For SiSn (Pmma), we ask which biaxial strain in the (001) plane gives a density of 4.63 g/cm³, with a tolerance of 0.01 g/cm³, and answer it with PET-MAD-S 1.6 runs in UPET 0.3.1. Runs can be performed at -2.4, -1.6, -0.8 and 0 %, but not at any intermediate setting.

A first run at 0 % gives 4.51 g/cm³.
Given that stretching a crystal usually lowers its density, we step from a result that is too low to -0.8 %. There we find 4.55 g/cm³.
Drawing a straight line through the latest two points puts the target near -2.40 %. At -2.4 %, the closest setting, the result is 4.63 g/cm³.
That result meets the target of 4.63 g/cm³ within the tolerance, and we stop after three runs.